Goal of this workflow: among 8 point defects in crystals that contain antimony, find one whose change in volume per atom is within 0.2 % of 2.4 %. The candidates are calculated one at a time in GPAW 26.7.0 at the PBEsol level.

Here is the distance to the site's neighbours for each candidate, as found in earlier calculations.

```
candidate	crystal structure	defect	mean distance to neighbours (Å)
AuSb2	Pa-3	12.5% Sn	2.79
Al4SbAs2P	Pm	Ge-doped, cell of 32 atoms	2.47
In8Sb3As2P3	Pm	12.5% Pb	2.83
Al7GaSb4As4	Cm	25% Sn	2.66
ScGaSb2	R-3m	25% Zn	2.82
In3SbAs2	Cm	Si-doped, cell of 24 atoms	2.49
AlGaSbAs	Pmm2	Pb-doped, cell of 32 atoms	2.82
Al3Ga3Sb4As2	Cm	Si-doped, cell of 24 atoms	2.43
```

In earlier results for point defects in crystals that contain antimony, the change in volume per atom was mostly larger where the distance to the site's neighbours was larger. We use that to pick the next candidate.

Our first calculation is for AuSb2 with 12.5% Sn, with a result of -0.5 %. We need to go up, so we try In8Sb3As2P3 with 12.5% Pb, whose distance to the site's neighbours of 2.83 Å is larger. The calculation gives 2.4 %. This is the crystal we were looking for, and the search ends here.